Crystals of space group I4/mmm screened for density of states near the Fermi level

The task is to find, among 11 crystals of space group I4/mmm, one with a density of states near the Fermi level of 0.168 states/eV per atom, within 0.030 states/eV per atom. Candidates are calculated one by one with MVS in VASP 6.6.1. All structures come from an earlier relaxation with r2SCAN.

For guidance, here is the known mean atomic mass of each candidate:

```
candidate  mean atomic mass (u)
Cu2AgPt                     108
V4Pd5                        82
Cu2AgAu                     108
Hf2NbC3                      81
V7Ni                         52
V7Fe                         52
Pb4Bi2O                     180
V7Ir                         69
V7Ru                         57
ZrTi2N3                      38
Cu4Ag3                       83
```

We rely on a trend seen in crystals of space group I4/mmm. There, the density of states near the Fermi level is mostly lower when the mean atomic mass is higher. The trend applies only to crystals of space group I4/mmm.

For the first candidate, Hf2NbC3, the density of states near the Fermi level is 0.203 states/eV per atom.

The result is above the target, so we pick a crystal with a higher mean atomic mass. This is Cu4Ag3, with 83 u. It yields 0.291 states/eV per atom.

The result for Cu4Ag3 moved away from the target, against the rule of thumb. So the mean atomic mass is not all that counts. The search continues. Since the result is too high, the next choice is Cu2AgAu, with a higher mean atomic mass of 108 u. The calculation gives 0.273 states/eV per atom.

Too high. Next comes Pb4Bi2O, whose mean atomic mass is higher at 180 u. Its result is 0.163 states/eV per atom.

Its result meets the target of 0.168 states/eV per atom. This crystal is the answer.